Using VASP with TPSS, we screen 12 crystals that contain palladium one by one for a maximum atomic spin moment of 3.8 μB within 0.1 μB. The underlying crystal structures were obtained by relaxation with PBEsol. Previously calculated densities of states near the Fermi level of the candidates are given below.

```
candidate   structure  DOS within 0.2 eV of the Fermi level (states/eV per atom)
MnNiPdPt         Pmmm                                                      0.793
MnPd2Ge       Heusler                                                      0.470
Ni3Pd            Pmmm                                                      1.476
MnFePdPt         Pmmm                                                      1.029
CoNi6Pd          Pmm2                                                      1.552
FeCoNiPd         Pmmm                                                      0.530
Fe2Pd3Pt3        P4mm                                                      0.937
FePd        NiAs type                                                      0.773
Fe2CoPd          Cmmm                                                      0.816
MnFeNi3Pd3      P-4m2                                                      0.652
CoNi2Pd3         Amm2                                                      1.354
CoPd          WC type                                                      0.978
```

For crystals that contain palladium, earlier results link a higher density of states near the Fermi level mostly to a smaller maximum atomic spin moment. This guides the selection. First, MnFePdPt is calculated: 3.6 μB. Too low. A lower density of states near the Fermi level is needed, so Fe2Pd3Pt3 (density of states near the Fermi level 0.937 states/eV per atom) is calculated, giving 3.2 μB. Contrary to the rule of thumb, Fe2Pd3Pt3 moved the result away from the target. The density of states near the Fermi level alone does not decide, and the search goes on. To raise the result, the next candidate has a lower density of states near the Fermi level: FePd at 0.773 states/eV per atom, yielding 2.9 μB. FePd departs from the expected trend, moving away from the target. Factors beyond the density of states near the Fermi level matter, and the search continues. To raise the result, the next candidate has a lower density of states near the Fermi level: MnPd2Ge at 0.470 states/eV per atom, yielding 3.8 μB. This crystal fulfils the requirement, and the search is complete after four runs.